Crystals of space group R3m with a given maximum atomic spin moment

Which of 11 crystals of space group R3m has a maximum atomic spin moment of 0.80 μB, within 0.10 μB? The maximum atomic spin moment is calculated for one candidate at a time with LDA in Quantum ESPRESSO. Structures had previously been relaxed with PBEsol.

Earlier calculations give the following densities of states near the Fermi level for the candidates.

```
candidate   DOS within 0.2 eV of the Fermi level (states/eV per atom)
Co2NiCu                                                         0.876
Co2NiCu2                                                        0.763
Mn2NiAuSb2                                                      0.341
Ni2PdPt                                                         1.618
AlFeAs2S6                                                       0.492
AlFe3N4                                                         0.701
Mn2NiPdSb2                                                      0.256
FeNi2Pd                                                         1.222
CoHgO2                                                          0.685
ZrHf2Cr2N5                                                      0.427
AlFeAs2Se6                                                      0.589
```

Candidates are selected according to a trend among crystals of space group R3m: earlier results show that a higher density of states near the Fermi level mostly goes with a smaller maximum atomic spin moment. ZrHf2Cr2N5 is taken first and gives 1.91 μB. Too high, so the search turns to a higher density of states near the Fermi level, choosing Co2NiCu2 (0.763 states/eV per atom), which gives 1.65 μB. The value is too high. Co2NiCu is calculated next, because its density of states near the Fermi level of 0.876 states/eV per atom is higher. The result is 1.64 μB. To lower the result, FeNi2Pd, with a higher density of states near the Fermi level of 1.222 states/eV per atom, is calculated next: 2.65 μB. With FeNi2Pd the result moved away from the target, so density of states near the Fermi level is an imperfect guide. To lower the result, Ni2PdPt, with a higher density of states near the Fermi level of 1.618 states/eV per atom, is calculated next: 0.79 μB. This crystal meets the criterion, and the search concludes after five runs.